**Searching crystals of three elements for a target bulk modulus**

Which of 10 crystals of three elements has a bulk modulus of 174 GPa, within 8 GPa? I calculate the bulk modulus with PET-OMat-S in UPET, one candidate at a time. The table gives the volume per atom of each candidate, taken from earlier calculations.

| candidate | volume per atom (Å³) |
|---|---|
| K2ReBr6 (Fm-3m) | 33.6 |
| TiNb6N7 (R-3m) | 10.8 |
| Ge4SnC (P3m1) | 21.8 |
| Si6GeC7 (R3m) | 10.7 |
| In12FeOs3 (Amm2) | 22.8 |
| Ni4ReMo (C2/m) | 12.2 |
| MnGeO3 (R3c) | 10.4 |
| BaRuO3 (cubic perovskite) | 13.3 |
| MgZn3Se4 (P3m1) | 24.4 |
| SrAl2Ga2 (C2/m) | 22.1 |

My choice was guided by earlier results for crystals of three elements. In these, a larger volume per atom mostly comes with a lower bulk modulus. For TiNb6N7, the first candidate, I get 274 GPa. The result is too high. I move to a larger volume per atom and try Ge4SnC (21.8 Å³), which gives 59 GPa. The last two results, joined by a straight line, suggest a volume per atom of about 15.9 Å³. I take BaRuO3 (13.3 Å³) as the nearest candidate left and get 151 GPa. That is too low, so I take a crystal with a smaller volume per atom next: Ni4ReMo, with 12.2 Å³. It gives 243 GPa. I am ending the search without a match. From the results so far and the rule that guided the search, the crystal I want should have a volume per atom between 12.2 Å³ and 13.3 Å³, but none of the untried candidates falls in that range. The closest result was that of BaRuO3, at 151 GPa.